We determine the strain along [11-20] under uniaxial stress for which the band gap of InSe (P-6m2) comes to 1.35 eV, within 0.02 eV, by a sequence of calculations with evGW0@r2SCAN in VASP 6.6.1. Structural relaxation preceded the calculations and was carried out with HSE06+D3. At settings other than 0, +1.2, +2.4 and +3.6 %, no runs could be done.

The first run, at 0 %, gives 1.46 eV.

The first run was made at one end of the available range of settings, and its value was too high. Only settings on one side therefore remain, and the next run, at +2.4 %, gives 1.25 eV.

A straight line through the last two runs reaches the target at about +1.3 %. The nearest available setting is +1.2 %, which gives 1.36 eV.

With this value the tolerance is met, and the search is complete.